How the biaxial strain in the (10-10) plane changes the minimum direct gap of GaB4N5 (R3m)

In this example we search for a value of the biaxial strain in the (10-10) plane. At that value, the minimum direct gap of GaB4N5 (R3m) should be 2.54 eV, give or take 0.03 eV. We use optB88-vdW in CP2K 2026.2 for every run. All structures had been relaxed in advance. That relaxation used r2SCAN, a different method. Only the following settings can be chosen for a run: -1, 0, +1 and +2 %.

The first run is at 0 %. It gives 3.03 eV. We are too high. A single run cannot show the right direction. The second run, at +1 %, gives 2.78 eV. The last two runs define a straight line. That line hits the target near +2.0 %. We run at +2 %, the nearest setting, and obtain 2.54 eV. This result is within the tolerance. No more runs are needed.